**Picking one of the crystals of two elements by its maximum atomic spin moment**

Here is our question. Which of 14 crystals of two elements has a maximum atomic spin moment of 2.540 μB, within 0.070 μB? We calculate the maximum atomic spin moment for one candidate at a time, using PBE in SIESTA 5.4.2. Earlier calculations give the density of states near the Fermi level of each candidate. The table below lists these values.

| candidate | structure | DOS within 0.2 eV of the Fermi level (states/eV per atom) |
|---|---|---|
| MnFe3 | Cmmm | 0.96 |
| Ni3Pd | Fm-3m | 1.63 |
| TiIn | WC type | 1.35 |
| Co3Rh | P-6m2 | 0.99 |
| HfCo | CsCl type | 0.88 |
| Ni3Pt | P2/m | 1.45 |
| CoIr | NiAs type | 1.40 |
| CoRu | CsCl type | 1.79 |
| In2Co3 | R-3m | 1.16 |
| Fe7Co | C2/m | 0.71 |
| Co3Ir | Cu3Au type | 1.42 |
| Co3Cu | I4/mmm | 1.26 |
| FePt | R-3m | 0.85 |
| FeCo | WC type | 1.43 |

For crystals of two elements, a higher density of states near the Fermi level mostly goes with a smaller maximum atomic spin moment. Earlier results show this. It helps us pick the next candidate.

The search starts at In2Co3. There the maximum atomic spin moment is 1.343 μB.

The target is higher than this. We move to a crystal with a lower density of states near the Fermi level. That is Fe7Co, at 0.71 states/eV per atom. The result is 2.501 μB.

This is the crystal we were looking for. The search stops here.